The aim is to identify, among 13 crystals of space group R-3m, one with a minimum direct gap of 2.76 eV within 0.09 eV, and to this end the candidates are calculated one at a time with MS2 in VASP 6.6.1. Structural relaxation had been performed earlier with PBE, and the resulting crystal structures were used as they were. Each candidate's mean atomic mass is available beforehand and is given in the following table.

```
candidate,mean atomic mass (u)
K3Au3Sb2,118.97
LaAuO2,91.97
Cs4HfSnI12,130.65
Cs4ZrSnI12,125.80
LiSbO2,40.17
Pb4SeS3,125.49
LiBiO2,61.98
LiPO2,17.48
Mg4SiGe,32.99
Rb3Au3Sb2,136.35
LiAsO2,28.46
Na2BrCl,40.33
Pb2SeS,131.36
```

Earlier results for crystals of space group R-3m show that those with a higher mean atomic mass mostly have a smaller minimum direct gap, and this trend guides the choice of candidates. For the first candidate, Pb2SeS, the result is 0.55 eV. Because the value is below the target, Na2BrCl is tried next, since its mean atomic mass of 40.33 u is lower. It returns 4.86 eV. From a straight line through the last two results, the target should correspond to a mean atomic mass of roughly 84.68 u, and the nearest remaining candidate, LaAuO2 with 91.97 u, gives 2.81 eV. It follows that this is the crystal being looked for, found after three runs.